For GaAs (wurtzite), we search for the thickness of a film with (10-10) faces that gives an electron affinity of 3.34 eV within 0.03 eV, using PBE in SIESTA. The calculations start from structures already relaxed with PBEsol. Runs exist only at the following settings: 3.5, 6.9, 10.4 and 13.9 Å.

Starting at 10.4 Å, the calculation gives 3.71 eV. The value lies above the target. A single run cannot tell the direction, so we try 13.9 Å next and obtain 3.85 eV. We reverse the direction and run at 6.9 Å, which returns 3.69 eV. That step points the right way but falls short, so we go further, to 3.5 Å, which yields 3.34 eV. With 3.34 eV at 3.5 Å, the result lies within the tolerance, and the search ends after four runs.